Which of 16 crystals that contain tantalum has a longitudinal speed of sound of 3.166 km/s, within 0.090 km/s? We calculate the longitudinal speed of sound with MACE-MPA-0 in MACE 0.3.16, one candidate at a time. Before we start, it helps to look at the volume per atom of each candidate, which is known from earlier calculations.

| candidate | structure | volume per atom (Å³) |
|---|---|---|
| TiTaSi2 | P2_1/m | 14.98 |
| TaNi2Si2 | I4/mmm | 12.74 |
| Ta4Co2WMo | P4/mmm | 15.62 |
| TaSeO | Cmmm | 16.82 |
| BaTaO3 | cubic perovskite | 14.13 |
| Ta2Nb3C5 | C2/m | 11.34 |
| TaNbVN3 | Pm | 10.29 |
| Ta3NbC2 | P2_1/m | 13.89 |
| Ti2TaCo8Ni | Pmm2 | 11.88 |
| TaC | WC type | 11.60 |
| TiTaAl2 | Cmmm | 16.33 |
| LaTaCoAu | Amm2 | 20.89 |
| Ti3Ta2WSi2 | Pm | 15.84 |
| KSrTaNbO6 | F-43m | 13.37 |
| TaGaO4 | P2/c | 10.99 |
| YTaN2 | P6_3/mmc | 12.00 |

Earlier results tell us something helpful about crystals that contain tantalum: those with a larger volume per atom mostly have a lower longitudinal speed of sound. We let this guide the search.

Our first calculation is for TiTaAl2, with a result of 5.849 km/s. The result is above the target. Following the rule of thumb, we move to a larger volume per atom and choose LaTaCoAu (20.89 Å³), which gives 3.172 km/s. This lies within the tolerance, so the search ends with this crystal.